**Determination of the pressure at which MnGeO3 (R-3) attains a specified volume per atom**

Which pressure gives MnGeO3 (R-3) a volume per atom of 9.76 Å³, to a tolerance of 0.05 Å³? Runs with rigid-ion Morse in LAMMPS 22 Jul 2025 settle the question. The available runs are limited to the settings 0, 5, 10, 15 and 20 GPa.

The first calculation, at 10 GPa, yields 9.99 Å³. Given that pressure lowers the volume per atom, a value that is too high points towards 20 GPa. The run at that setting gives 9.58 Å³. A straight line through the last two runs reaches the target at about 15.6 GPa. The nearest available setting, 15 GPa, gives 9.77 Å³. The result meets the target within the tolerance, and the search stops here, after three runs.